Matching a target electron affinity in Zn4SeS3 (P3m1) by varying the thickness of a film with (11-20) faces

This search looks for the thickness of a film with (11-20) faces that brings the electron affinity of Zn4SeS3 (P3m1) to 3.596 eV, with a tolerance of 0.020 eV, using PBEsol calculations run in the unnamed plane-wave code. Only the settings 3.8, 5.7, 7.7 and 9.6 Å were available for the runs.

At 5.7 Å, the starting point, the result is 3.474 eV. That result is too low. To see which direction raises it, a second run is made at 9.6 Å, giving 3.594 eV. This lies within the tolerance, which completes the search.